Choosing among crystals of space group I-4 by their minimum direct gaps

We search 13 crystals of space group I-4 for a minimum direct gap of 3.3 eV, allowing 0.1 eV. The candidates are calculated one after another with LDA, using FLEUR. All crystal structures had first been relaxed with PBEsol, and the calculations start from these.

The following table gives the known mean atomic mass for each candidate.

| candidate | mean atomic mass (u) |
|---|---|
| BPO4 | 17.63 |
| HgAl2Se4 | 81.49 |
| SrZrHfPbO6 | 66.05 |
| SiPbS4 | 60.59 |
| Al2HgS4 | 54.68 |
| BaZrHfPbO6 | 71.02 |
| LiZnPS4 | 33.08 |
| ScHf2TaO8 | 59.24 |
| Al2CdS4 | 42.09 |
| Al2CdSe4 | 68.89 |
| ZnIn2Te4 | 115.06 |
| LiZnPTe4 | 87.67 |
| ScAl2InN4 | 33.72 |

Among crystals of space group I-4, a higher mean atomic mass mostly goes with a smaller minimum direct gap, according to earlier results. We use this to choose the next candidate.

The search starts with HgAl2Se4, which gives 1.4 eV. The result is below the target. We therefore turn to a crystal with a lower mean atomic mass, namely ScHf2TaO8 (59.24 u), and obtain 3.9 eV. The linear estimate from the last two results is a mean atomic mass of about 64.58 u. Of the crystals left, SrZrHfPbO6, at 66.05 u, is nearest, and it gives 3.4 eV. No further crystals need to be checked, since this one is within the tolerance of the target.